### The strain along [001] under uniaxial stress at which Bi2SeO2 (I4/mmm) reaches a chosen volume per atom

At which strain along [001] under uniaxial stress does Bi2SeO2 (I4/mmm) have a volume per atom of 18.38 Å³, within 0.03 Å³? To find out, we run PBEsol calculations in VASP at several settings. Here the available settings are 0, +1.5, +3 and +4.5 %, and results exist for no others.

The first run, at 0 %, gives 18.23 Å³. We know that stretching a crystal usually gives it more volume. With the value so far too low, this tells us to continue with +3 %, and that run yields 18.57 Å³.

Taking the last two runs as points on a straight line puts the target at roughly +1.3 %. Running at +1.5 %, as near to that as the settings allow, gives 18.40 Å³. That is close enough to the target, and the search is complete after three runs.